The task was to find the biaxial strain in the (0001) plane that brought the density of InN (wurtzite) to 6.72 g/cm³, within 0.01 g/cm³. Each run was an r2SCAN calculation done in VASP. We restricted ourselves to 0, +0.75, +1.5 and +2.25 %, because no calculations could be carried out at any other setting.

We began with a run at 0 %, which gave 6.84 g/cm³. We were too high at this stage. Since stretching a crystal usually lowers its density, we moved to +0.75 %, on the side that should correct this. That run gave 6.78 g/cm³. From the last two points, a straight line gave about +1.50 % for the target. The nearest available setting was +1.5 %. It gave 6.72 g/cm³. The value lay within the tolerance, and the search was complete after three runs.